The biaxial strain in the (001) plane at which BaCoCuAs2 (I-4m2) reaches a target density

We searched for the biaxial strain in the (001) plane at which the density of BaCoCuAs2 (I-4m2) equals 6.61 g/cm³ to within 0.01 g/cm³. All runs used PBE as implemented in VASP 6.6.1. The accessible settings are restricted to -3, -2, -1 and 0 %.

The first run, at 0 %, gave 6.54 g/cm³. So far the result is too low. It is known that stretching a crystal usually lowers its density. The search therefore moves to -1 %. There the value is 6.58 g/cm³. A straight line through the last two runs reaches the target at about -1.8 %. The nearest available setting is -2 %, which gave 6.61 g/cm³. This lies within the tolerance of the target value. No further runs are needed.